We have 13 crystals that contain zinc to choose from. We want one with a formation energy of -0.616 eV/atom, give or take 0.090 eV/atom. Each candidate is calculated in turn with PBEsol in VASP.

The table below gives the known mean atomic mass of each candidate.

```
candidate           mean atomic mass (u)
Hf2ZnO5 (Cmcm)                        63
MnZnO2 (Cm)                           38
Zn4NiCu3 (I4/mmm)                     64
Zn7HgTe2Se6 (Amm2)                    87
ZnPt (CsCl type)                     130
MgZn3Se4 (I-42m)                      67
Ti2Zn (I4/mmm)                        54
La2ZnNiO6 (R-3)                       50
MgZnTe2O8 (P2)                        39
MgZn4Hg3S8 (Pm)                       72
MgZnO2 (P-3m1)                        30
Zn3Hg2SeS4 (Imm2)                     80
ZnCdHg4Te3Se3 (Cm)                   133
```

Earlier results for crystals that contain zinc show that those with a higher mean atomic mass mostly have a higher formation energy. We use this to guide the choice.

Our first calculation is for ZnPt. It gives -0.508 eV/atom. This is too high, so we go to a crystal with a lower mean atomic mass. That is Zn3Hg2SeS4, with 80 u. Its result is -0.523 eV/atom. Too high. The next candidate should have a lower mean atomic mass. We choose MgZn4Hg3S8, whose mean atomic mass is 72 u, and get -0.618 eV/atom. This is the crystal we were looking for.